The task is to find the strain along [001] under uniaxial stress at which the density of Ta2Ni (antifluorite) reaches 13.71 g/cm³, to within 0.01 g/cm³. Calculations with PBEsol in VASP 6.6.1 are used to answer it. The settings that can be calculated are -1.6, -0.8, 0, +0.8 and +1.6 %. Values in between cannot be run.

A first calculation at 0 % yields 13.74 g/cm³. The result stands too high, and stretching a crystal usually lowers its density. On that basis +1.6 % is chosen next and gives 13.68 g/cm³.

The last two runs, joined by a straight line, point to about +0.80 %. The run at +0.8 %, the nearest available, gives 13.71 g/cm³. This meets the target of 13.71 g/cm³ within tolerance. The search is complete after three runs.

A complete record of the runs, in order of execution, is given in the table below.

\begin{tabular}{lr}
\hline
strain (\%) & density (g/cm³) \\
\hline
0 & 13.74 \\
1.6 & 13.68 \\
0.8 & 13.71 \\
\hline
\end{tabular}